Among 9 crystals that contain aluminium, the goal is a minimum direct gap of 1.67 eV, within 0.10 eV. Candidates are calculated individually with mBJ using VASP 6.6.1. All structures used here come from an earlier relaxation with PBE. As a guide, the mean atomic mass of all candidates is listed here.

| candidate | structure | mean atomic mass (u) |
|---|---|---|
| LuScAl2O6 | P2_1/c | 37.0 |
| SrTiAl2O6 | I-42m | 28.5 |
| AlGaO3 | R-3 | 28.9 |
| Al2Cu2TeSe3 | C2 | 68.2 |
| AlGa6As5P2 | Cm | 63.0 |
| GaAlN2 | Pmn2_1 | 31.2 |
| AlBiO4 | P3_121 | 50.0 |
| AlSbO4 | P3_121 | 35.5 |
| YAlO3 | I4/mcm | 32.8 |

Earlier results for crystals that contain aluminium suggest that a higher mean atomic mass usually goes with a smaller minimum direct gap, and we use that to guide the choice.

The first candidate, AlSbO4, gives 4.84 eV.

The value is above the target. A crystal with a higher mean atomic mass is needed, so I took Al2Cu2TeSe3 (mean atomic mass of 68.2 u), and it gives 1.56 eV.

From a straight line through the two most recent results, the target should sit at a mean atomic mass of about 67.1 u. The best match left is AlGa6As5P2 at 63.0 u, giving 1.72 eV.

With this result the crystal counts as a match for 1.67 eV, and no further candidates need to be checked.